Calculations with PBE in ABINIT are used to answer one question: at which biaxial strain in the (001) plane does Al3GaSbAs2P (Amm2) reach a volume per atom of 25.22 Å³, within 0.04 Å³? Not every setting can be computed. The runs are limited to 0, +1.2, +2.4 and +3.6 %.

We start at 0 %. The result is 24.35 Å³. Here the result is too low. Since stretching a crystal usually gives it more volume, we can tell where to look rather than guess. The next run uses +2.4 %, and it yields 24.95 Å³. From the last two points, a straight line predicts the target at roughly +3.5 %. At +3.6 %, the nearest available setting, we get 25.23 Å³. This is within the tolerance of the target, so the search ends after three runs.